## Finding the share of O replaced by S that gives ZnO (zinc blende) the wanted Poisson's ratio

At which share of O replaced by S does the Poisson's ratio of ZnO (zinc blende) reach 0.43, within 0.01? I ran PBEsol+D3 calculations in SIESTA to find out. Calculations were possible at 0, 25, 75 and 100 %, and at no other settings.

The first calculation, at 25 %, gives 0.37. Below target. To see which way to go, the next run is at 75 %, with 0.35. That step went the wrong way. Trying 0 % on the other side gives 0.43. That is within the tolerance, so the search stops here.